I look among 8 films that contain gallium for one with an ionisation energy of 5.00 eV within 0.08 eV, calculating each candidate in turn with rev-vdW-DF2 in VASP. All structures come from an earlier relaxation with PBEsol. The band gap of each candidate is known from earlier calculations and is listed below.

```
candidate,crystal structure,film,band gap (eV)
GaP(110),–,"10 Å, P at the surface",0.92
Y2ScGaN4(010),Cm,8.1 Å,0.59
GaAs(110),zinc blende,12.1 Å,0.87
AlGa2As3(100),Imm2,10.1 Å,0.74
Ga2O3(0001),R-3c,11.2 Å,2.82
GaAlN2(11-20),P3m1,9.4 Å,2.27
LuGaO3(001),C2/m,17.9 Å,1.65
Sc2GaN3(10-10),P-3m1,8.1 Å,0.82
```

Among films that contain gallium, those with a larger band gap have mostly shown a higher ionisation energy in earlier results. I relied on this when selecting candidates.

Starting with Sc2GaN3(10-10), I obtain an ionisation energy of 4.48 eV.

Too low, so next comes GaP(110) with a larger band gap of 0.92 eV, giving 5.47 eV.

To bring the value down, I pick GaAs(110), with a smaller band gap (0.87 eV), and get 5.05 eV.

This is the crystal I was looking for.